Which of 14 crystals of space group P4/mmm that contain nitrogen has a maximum zone-centre phonon frequency without LO shift of 630.8 cm⁻¹, within 10.0 cm⁻¹? We compute the maximum zone-centre phonon frequency without LO shift one candidate at a time with PET-OMat-S in UPET. Candidates and their mean atomic mass, known beforehand:

| candidate | mean atomic mass (u) |
|---|---|
| Ti4CN3 | 30.7 |
| Ta2SiN | 101.0 |
| Mn2Co2N | 48.3 |
| Na2AgN | 42.0 |
| ScInN2 | 46.9 |
| Ti3NbN4 | 36.6 |
| ZrNbCN | 52.5 |
| Sr6SbPN2 | 70.6 |
| GdYN2 | 68.5 |
| CsZn4AsN2 | 62.2 |
| Mo2SiN | 58.5 |
| Ti2SnBrN3 | 48.1 |
| Mn6Ni2CN | 47.3 |
| Y2Al5GaN8 | 30.9 |

Earlier results show that, for crystals of space group P4/mmm that contain nitrogen, the maximum zone-centre phonon frequency without LO shift is mostly lower when the mean atomic mass is higher. This guides which candidate comes next.

The first candidate is Na2AgN, with a maximum zone-centre phonon frequency without LO shift of 592.2 cm⁻¹. Too low. Next is Ti3NbN4, with the lower mean atomic mass of 36.6 u, giving 563.5 cm⁻¹. The result for Ti3NbN4 moved away from the target, against the rule of thumb, so the mean atomic mass is not all that counts. The search continues. Since the value is too low, we pick Ti4CN3 with its lower mean atomic mass (30.7 u) and obtain 626.3 cm⁻¹. The result is within tolerance, so this is the crystal sought, and the search ends after three runs.